# Searching crystals that contain aluminium for a given Young's modulus

There are 14 crystals that contain aluminium to choose from. We look for one with a Young's modulus of 53.48 GPa, within 7.00 GPa, calculating one candidate at a time with PET-OMAD-S in UPET. The mean nearest-neighbour distance of each candidate has been calculated before. The table that follows reports these results.

```
candidate	structure	mean nearest-neighbour distance (Å)
ZnAlGaSe4	I-4	2.4160
Ta2AlB6	R-3m	1.9558
Al3GaSb2As2	Cmm2	2.5265
Al3Cu3Ir2	P-6m2	2.4452
Al4BiSb2As	I-42m	2.5675
MgTiAl2N4	P-6m2	1.9342
Al3InSb4	P-4m2	2.6871
AlGa2InAs4	I-42m	2.4774
GaAlP2	I-42d	2.3600
NbAl5	P6_322	2.7887
AlGaAu	half-Heusler	2.6101
Al7Sn	P4/mmm	2.8478
AlIn5As2N4	Cm	2.1471
Al3BAs2P2	P3m1	2.2486
```

Among crystals that contain aluminium, a larger mean nearest-neighbour distance has in earlier results mostly gone together with a lower Young's modulus. The search draws on this tendency.

The first candidate is AlGa2InAs4. Its Young's modulus comes out as 81.51 GPa.

Too high a result points to a crystal with a larger mean nearest-neighbour distance. The choice is Al4BiSb2As, with 2.5675 Å. It yields 68.67 GPa.

The straight line through the previous two results points to a mean nearest-neighbour distance of about 2.6741 Å. The nearest candidate left is Al3InSb4, whose mean nearest-neighbour distance is 2.6871 Å. The result is 67.12 GPa.

The value lies above the target. A larger mean nearest-neighbour distance is called for, and NbAl5, at 2.7887 Å, gives 195.00 GPa.

Against the rule of thumb, NbAl5 lies further from the target than before. The mean nearest-neighbour distance is therefore not the only influence. The search goes on. Since the value is too high, the next candidate should have a larger mean nearest-neighbour distance. For Al7Sn (2.8478 Å), the result is 54.90 GPa.

This lies within the tolerance. This crystal is the one that was sought.